Which of these 12 crystals of three elements has an effective hole mass of 1.784 mₑ, within 0.060 mₑ? We find out by calculating effective hole mass for one candidate after another with r2SCAN in VASP. Before any of this, the crystal structures were relaxed using PBEsol. Earlier calculations give us the band gap for each candidate, listed here:

```
candidate  structure  band gap (eV)
Al3AsP2         P3m1            1.7
PbTiO3          P4mm            2.0
In2BP3         I-4m2            0.5
ScSbSe3          R3m            0.9
Mg3ZnTe4          Cm            2.2
Al3GaO6           R3            5.7
MgSc2O4          R3m            3.4
Ga3BP4         P-43m            1.4
Hf3SiO8         C2/m            3.4
Cs3Sb2Cl9       P321            2.4
Na5Li3Te4      P-43m            3.0
CuCrO2          C2/m            1.9
```

Earlier results for crystals of three elements show that those with a larger band gap mostly have a larger effective hole mass. We can use that to guide the choice. First up is MgSc2O4: 1.044 mₑ. This is too low. A crystal with a larger band gap is next. This is Al3GaO6, with a band gap of 5.7 eV. It gives 1.792 mₑ. So the search stops here: this crystal is the one, found after two runs.